Calculations with r2SCAN in the unnamed plane-wave code show at which pressure the lattice parameter c of WO3 (Pbcn) comes to 7.38 Å, within 0.01 Å. We can compute results at 0, 4, 8 and 12 GPa, and at no other setting.

A first run at 0 GPa gives 7.47 Å. The value so far is too high. It is known that pressure usually shortens the lattice parameters. The next run therefore used 8 GPa and gave 7.27 Å. By a linear estimate from the last two runs, the target lies near 3.6 GPa. The closest setting is 4 GPa. Its result is 7.38 Å. This meets the target of 7.38 Å within the tolerance. The search ends after three runs.